At which biaxial strain in the (001) plane does the elastic constant C12 of GaBP2 (P-4m2) reach 36.54 GPa, within 0.40 GPa? I ran PBEsol calculations in Quantum ESPRESSO 7.5 to find out. The runs are limited to the following settings: -1.5, -1, -0.5 and 0 %.

First run at −1.5 %: 43.84 GPa.
First run: an extreme setting, and the value is too high. There is nothing further out in that direction, so the search moves the other way. −1 % gives 41.16 GPa.
A straight line through the last two runs reaches the target at about −0.14 %. The nearest available setting is 0 %, which gives 35.46 GPa.
Target is somewhere between −1 % and 0 %. Next run at −0.5 %: 36.77 GPa.
Close enough to the target of 36.54 GPa. Done after four runs.